Finding the strain along [111] under uniaxial stress that gives RuSi (P2_13) a target mean nearest-neighbour distance

At which strain along [111] under uniaxial stress does the mean nearest-neighbour distance of RuSi (P2_13) reach 2.3902 Å, within 0.0002 Å? We answer this with PBEsol calculations in GPAW 26.7.0. The available settings are -3, -1.5, 0, +1.5 and +3 %, and no others can be used for a run.

The first run, at 0 %, gives 2.3864 Å. The current value is too low, and since stretching a crystal usually moves its atoms apart, we choose +3 % for the next run. It yields 2.3901 Å. Since this lies within the tolerance, we stop here.